# LuYInNi2 (Amm2) and biaxial strain in the (100) plane: a step-by-step search for a wanted density

This search asks which biaxial strain in the (100) plane gives LuYInNi2 (Amm2) a density of 8.52 g/cm³, with a tolerance of 0.01 g/cm³. The answer comes from a series of calculations with PBEsol in VASP. Only 0, +1, +2 and +3 % are available as settings for the runs, and any answer must be chosen from among them.

The first run is made at 0 % and gives a value of 8.61 g/cm³. Because the current value is too high, we need to push it the other way. Here a basic physical fact helps: stretching a crystal usually lowers its density. Following it, we choose +2 % and obtain 8.44 g/cm³. If we draw a straight line through the two most recent results, it meets the target near +1.1 %. We therefore run at +1 %, the closest available setting, and get 8.53 g/cm³. That result is close enough to the target, 8.52 g/cm³, and the search ends after three runs.